The question was which of 12 crystals that contain zinc has a Young's modulus of 58.47 GPa, within 2.00 GPa. The Young's modulus had to be calculated with Stillinger-Weber in LAMMPS for one candidate at a time. The table below lists the mean nearest-neighbour distance of each candidate, as known from earlier calculations.

\begin{tabular}{lrr}
\hline
candidate & structure & mean nearest-neighbour distance (Å) \\
\hline
ZnCdSeS & R3m & 2.4268 \\
Zn4CdSe2S3 & Cm & 2.3936 \\
Zn2CdHgSe4 & R3m & 2.5045 \\
ZnCd2Te2Se & I-4m2 & 2.6465 \\
Zn2CdHg3Te6 & Cm & 2.7074 \\
ZnHgS2 & R3m & 2.3874 \\
Zn3CdTe3S & Pmm2 & 2.5379 \\
Zn2CdHg3Te6 & P1 & 2.6987 \\
Zn3Cd2Te3Se2 & Cm & 2.5572 \\
ZnCd3Se4 & Pc & 2.5391 \\
ZnHg3Se2S2 & Cm & 2.4755 \\
Zn3Cd2Te3Se2 & R3m & 2.5727 \\
\hline
\end{tabular}

The search was guided by a trend seen in earlier results for crystals that contain zinc, namely that a larger mean nearest-neighbour distance mostly comes with a lower Young's modulus. The search began with Zn2CdHg3Te6 (P1), which gave 45.52 GPa. That is too low, so I took a crystal with a smaller mean nearest-neighbour distance next: Zn3Cd2Te3Se2 (R3m), with a mean nearest-neighbour distance of 2.5727 Å. It gave 64.36 GPa. On a straight line through the two latest results, the target corresponds to a mean nearest-neighbour distance of about 2.6121 Å. Among the remaining crystals, ZnCd2Te2Se is closest at 2.6465 Å. It gave 58.69 GPa. This crystal is therefore the one sought, found after three runs.